**The electron affinity of films that contain sulfur: a targeted screening**

The task is to find, among 13 films that contain sulfur, a crystal with an electron affinity of 3.62 eV to within 0.10 eV. Each candidate is calculated in turn with r2SCAN in GPAW 26.7.0. The band gap of each candidate is known from earlier calculations and is listed in the following table.

```
candidate          crystal structure    film  band gap (eV)
CdBiS2Br(100)                   C2/m  19.9 Å          1.093
Zn3SeS2(010)                    Imm2  17.3 Å          2.454
HfSnS4(110)                     Imma   7.8 Å          1.189
NaHS(010)                     P2_1/m   9.0 Å          3.814
BaMoS4(001)                   I4_1/a  16.2 Å          1.362
KBiS2(11-20)                    R-3m  10.2 Å          1.417
Mg3HgSe2S2(11-20)               P3m1  10.4 Å          2.203
ZrSO(100)                     P4/nmm   5.4 Å          1.978
Pb2SeS(11-20)                   R-3m   8.6 Å          1.489
TlS(101)                      I4/mcm  10.2 Å          1.491
RbKS3(100)                    Cmc2_1   7.4 Å          1.974
BiSI(010)                       Pnma   8.4 Å          2.422
TiSnS4(110)                     Imma  10.0 Å          1.141
```

Earlier results for films that contain sulfur show that those with a larger band gap mostly have a smaller electron affinity, and this guided the choice of candidates.

We begin with NaHS(010), which gives 1.86 eV.

The value falls short of the target, so the next candidate has a smaller band gap. This is BiSI(010), with 2.422 eV, and it gives 3.89 eV.

From the last two results, a linear estimate suggests a band gap of about 2.607 eV. Among the remaining crystals, Zn3SeS2(010) (2.454 eV) lies nearest and gives 3.57 eV.

That places it within the tolerance, and the search concludes after three runs.